Looking for the pressure that puts the transverse speed of sound of AlRh (CsCl type) at 3.61 km/s to within 0.01 km/s, using PET-OMAD-S calculations in UPET. The available settings are limited to 0, 1.5, 3 and 6 GPa, and the answer must be sought among these.

At 0 GPa the first run comes out at 3.47 km/s.

Since the first run already used an extreme setting and its value was too low, the search can only move one way. 3 GPa is next and gives 3.54 km/s.

Going by a linear estimate, about 6.0 GPa. The nearest setting is 6 GPa, giving 3.61 km/s.

Close enough to 3.61 km/s, so we're done.